### Dependence of the lattice parameter a of Al3Ni2 (P-3m1) on pressure

Calculations with PBEsol in VASP are used to find the pressure that gives Al3Ni2 (P-3m1) a lattice parameter a of 3.9541 Å, with a tolerance of 0.0030 Å. Runs are available at 0, 2, 4 and 6 GPa and at no intermediate or further settings.

Starting at 2 GPa, the calculated value is 3.9789 Å. So far the result is too high. From physics, pressure usually shortens the lattice parameters. Accordingly, 6 GPa was run next, and it gave 3.9447 Å. A straight line through the last two runs reaches the target at about 4.9 GPa. The nearest available setting is 4 GPa, which gives 3.9613 Å. The target of 3.9541 Å lies between the results for 4 GPa and 6 GPa, which are neighbouring settings, but neither result is within the tolerance. The closest is 4 GPa, with 3.9613 Å. A straight line between the two results reaches the target at about 4.9 GPa.